Which of these 15 crystals of space group P4/mmm that contain nitrogen has a volume per atom of 9.6 Å³, within 0.4 Å³? To find out, I calculate the volume per atom for one candidate at a time with PET-OMAD-S in UPET 0.3.1.

The mean atomic mass of each candidate is already known and is listed below.

| candidate | mean atomic mass (u) |
|---|---|
| ScZrN2 | 41 |
| Ti4CN3 | 31 |
| Nb2CN | 53 |
| Sr2CaSbN | 70 |
| TaMoN2 | 76 |
| CaMg2BiN | 62 |
| Al5GaN6 | 24 |
| CaMg2AsN | 36 |
| CaMg2PN | 27 |
| ZrInN2 | 59 |
| Zr2SN | 57 |
| TiNb2N3 | 46 |
| ScAlN2 | 25 |
| Sc2AlGaN4 | 30 |
| CaMg2SbN | 45 |

For crystals of space group P4/mmm that contain nitrogen, earlier results suggest that the mean atomic mass and the volume per atom mostly rise together: a higher mean atomic mass tends to mean a larger volume per atom. I chose the candidates with this in mind.

1. The first calculation, for TiNb2N3, gave 10.2 Å³.
2. The value is too high, so the next choice was CaMg2SbN, whose mean atomic mass is lower at 45 u. It came out at 18.3 Å³.
3. Here the rule of thumb failed: CaMg2SbN moved the result away from the target. Other things besides the mean atomic mass play a part, and the search went on. Since the result is above the target, I moved to a lower mean atomic mass and took Al5GaN6 (24 u), which gave 8.5 Å³.
4. The value is too low, so the next choice was CaMg2PN, whose mean atomic mass is higher at 27 u. It came out at 16.4 Å³.
5. Since the result is above the target, I moved to a lower mean atomic mass and took ScAlN2 (25 u), which gave 9.9 Å³.

That matches the target of 9.6 Å³ within the tolerance, so this is the crystal I was looking for. It took five runs to find it.